**Which of the crystals that contain zinc has the wanted band gap**

Among 11 crystals that contain zinc, the question is which has a band gap of 1.561 eV, within 0.100 eV. To answer it, candidates are calculated in turn with PBE in GPAW with local orbitals. Before these calculations, the structures had been relaxed with another method, r2SCAN. The mean atomic mass of each candidate is already known and is listed in the table below.

```
candidate            mean atomic mass (u)
MgHf2ZnO6 (R3)                       54.3
CaZn2Sb2 (P-3m1)                     82.9
ZnHg8Te6S3 (P31m)                   140.7
Mg2ZnCd2Se2S3 (Cm)                   59.3
Zn4Hg5Te6S3 (P1)                    118.1
Mg2ZnCdSe2S2 (Cm)                    56.1
ZnInSiN3 (Cc)                        41.7
Zn4TeSe3 (P-43m)                     78.3
Zn3Te2S (P3m1)                       80.6
Mg4ZnSe2S3 (Imm2)                    41.7
Mg3Zn2Cd5Se4S6 (P1)                  63.7
```

To choose among the candidates, we use what earlier results for crystals that contain zinc show: a higher mean atomic mass mostly comes with a smaller band gap.

First calculated is Mg4ZnSe2S3, and the result is 2.451 eV. Because this is too high, we try Mg3Zn2Cd5Se4S6, which has a higher mean atomic mass (63.7 u), and obtain 1.296 eV. A linear estimate through the last two results gives a mean atomic mass of about 58.7 u. Next is Mg2ZnCd2Se2S3, with 59.3 u, the closest among the remaining candidates. The result is 1.527 eV. This crystal meets the target of 1.561 eV, and the search stops after three runs.